We want the biaxial strain in the (0001) plane that brings the minimum direct gap of ZnSe (wurtzite) to 1.400 eV, with a tolerance of 0.010 eV. To find it, we run calculations with vdW-DF-cx in SIESTA at several settings. Keep in mind that results can be obtained for 0, +1, +2 and +3 % only, so those are the settings we can check.

Our first try is at +1 %, and it comes out at 1.343 eV. The value is below the target, but a single run does not show the direction. A second run at +3 % gives 1.137 eV. A straight line through the last two runs reaches the target at about +0.4 %. The nearest available setting is 0 %, and it gives 1.397 eV. The result falls within the tolerance, so the search is finished after three runs.